It is to be determined at which share of Mo replaced by Ta the volume per atom of W3Mo3B2P2 (Amm2) reaches 13.33 Å³, within 0.02 Å³. This is answered by calculations with PBE in CP2K. The available settings are limited to 0, 33.3, 66.7 and 100 %, and no runs are possible at other values.

The initial setting is 33.3 %, for which the calculation gives 13.27 Å³. This value is below the target. Since the direction of the required change cannot be inferred from a single run, a second run is made at 100 %, which gives 13.42 Å³. A linear estimate places the target at about 60 %. Since 66.7 % is the nearest setting available, the next run is made there, with a result of 13.37 Å³. The target of 13.33 Å³ is bracketed by the results for 33.3 % and 66.7 %, two adjacent settings, and no further setting can be tried. Since neither result is within the tolerance, the search is ended without a match. The closest result, 13.37 Å³, belongs to 66.7 %. Interpolating linearly gives about 53 % for the target.

The table below lists each run described above, in the order of execution.

| share replaced (%) | volume per atom (Å³) |
|---|---|
| 33.3 | 13.27 |
| 100 | 13.42 |
| 66.7 | 13.37 |